# Which share of O replaced by P gives Y3TiO6 (P-62m) the wanted lattice parameter c

Which share of O replaced by P puts the lattice parameter c of Y3TiO6 (P-62m) at 4.4995 Å, allowing 0.0100 Å either way? Runs with PBEsol in VASP 6.6.1 provide the answer. Runs were possible at a fixed set of values, namely 0, 5.56, 8.33 and 16.67 %.

The search begins at 8.33 %, which gives 4.3095 Å.

Too low, then. One point alone does not reveal the direction, so the next run is at 16.67 %. It returns 4.5029 Å.

That is within the tolerance, so the search ends here.